Among 16 crystals of space group C222, I look for one with a minimum direct gap of 1.48 eV, within 0.20 eV, calculating one candidate at a time with PBEsol in the unnamed plane-wave code. Here is the formation energy for each candidate, as known from earlier calculations.

| candidate | formation energy (eV/atom) |
|---|---|
| HfSi2O6 | -2.9683 |
| ZrHfGe2O8 | -2.5204 |
| ZrHfTi2O8 | -3.2877 |
| HfTiGe2O8 | -2.4625 |
| Hf2TiGeO8 | -2.9218 |
| ZrHf2TiO8 | -3.3958 |
| AlGa2In3P6 | -0.3178 |
| Ga2InN3 | -0.3425 |
| Ge2CO6 | -1.3040 |
| HfSn3O8 | -2.1184 |
| TiGe2O6 | -2.0810 |
| Si3Sn9O16 | -1.7779 |
| TiPb2O6 | -1.3001 |
| Si2CO6 | -2.1471 |
| Sn9Pb3O16 | -1.2202 |
| Al5InAs6 | -0.3931 |

For crystals of space group C222, earlier results show the minimum direct gap mostly falling as the formation energy rises. I use this to pick the next candidate. I start with TiGe2O6, which gives 4.17 eV. Since the result lies above the target, I pick Ga2InN3, whose formation energy is higher at -0.3425 eV/atom. It gives 0.70 eV. From the last two results, a straight line gives about -0.7333 eV/atom for the formation energy. I take Al5InAs6 (-0.3931 eV/atom), the nearest candidate left, and get 1.41 eV. Al5InAs6 meets the target with 1.41 eV, after three runs.